This search covers 11 crystals that contain calcium. It looks for a formation energy of -2.425 eV/atom, within 0.080 eV/atom. Each run is a PBE calculation in VASP for a single candidate. Input data: the volume per atom of each candidate, from earlier calculations.

```
candidate	structure	volume per atom (Å³)
CaCO3	R-3c	12.7
CaZnPI	R3m	29.1
Ca2TaBiO6	I4/m	14.5
Ca3NiPd6P4	C2/m	16.8
CaLi2SiO4	I-42m	10.6
CaLi4B2O6	Pnnm	10.2
CaBe6CdS8	P-42m	17.7
CaNi2As2	I4/mmm	16.8
Ca3MgF8	Cmmm	13.1
CaLi4MgSn2	R-3m	19.9
CaZrS3	Pnma	22.4
```

Earlier results cover crystals that contain calcium. Within this group, the formation energy is mostly higher when the volume per atom is larger. This trend guides the next choice. The first candidate is CaZrS3. Its formation energy comes out as -1.759 eV/atom. The value lies above the target. So the next candidate should have a smaller volume per atom. CaLi4MgSn2 is chosen, at 19.9 Å³. Its result is -0.410 eV/atom. With CaLi4MgSn2, the value moved the wrong way. So the volume per atom alone does not decide the outcome. Since the value is too high, CaLi4B2O6 follows. Its volume per atom of 10.2 Å³ is smaller. The calculation gives -2.479 eV/atom. This is the crystal looked for. The search concludes.